Which of the crystals that contain aluminium has the wanted shear modulus?

Which of 11 crystals that contain aluminium has a shear modulus of 35.4 GPa, within 3.0 GPa? I calculate the shear modulus with PBEsol in VASP, one candidate at a time. For each candidate, the formation energy is known from earlier calculations and is given here.

```
candidate,structure,formation energy (eV/atom)
TaAlPb2O6,Fm-3m,-2.3162
Al3Ag,Cmmm,-0.0288
SrAlSn,P-6m2,-0.4420
ScAl2InN4,R3m,-1.0599
Al5SbAs4,R3m,-0.3446
LaAlPbO4,I4mm,-2.6871
Al8Sb4AsP3,I-4m2,-0.2627
Al4AsPN2,P-42m,-0.6805
ZrAl2Ru,F-43m,-0.5131
Al2PbTe4,I422,-0.3728
AlAg,R-3m,-0.0723
```

Earlier results on crystals that contain aluminium link a higher formation energy to a lower shear modulus in most cases, and I rely on that when picking candidates.

First I calculate TaAlPb2O6, which gives 97.7 GPa. To bring the value down, I go to a crystal with a higher formation energy: ZrAl2Ru (-0.5131 eV/atom). It gives 41.9 GPa. If I draw a straight line through the last two results, the target falls at a formation energy of about -0.3031 eV/atom. The closest remaining candidate is Al8Sb4AsP3, at -0.2627 eV/atom, and it yields 35.0 GPa. This candidate is the one I wanted, found after three runs.